Finding the strain along [100] under uniaxial stress that gives TaWMo (Fmm2) the wanted mean nearest-neighbour distance

For TaWMo (Fmm2), we search for the strain along [100] under uniaxial stress that gives a mean nearest-neighbour distance of 2.7272 Å, within 0.0010 Å. Each run uses PET-OMat-S in UPET 0.3.1. The workflow accepts only -3, -1.5, 0, +1.5 and +3 % as settings, so the answer has to come from this list.

At 0 %, the first calculation yields 2.7392 Å.

With the value too high, we turn to -3 %, because stretching a crystal usually moves its atoms apart. This run gives 2.7279 Å.

This lies within the tolerance, so the search stops here after two runs.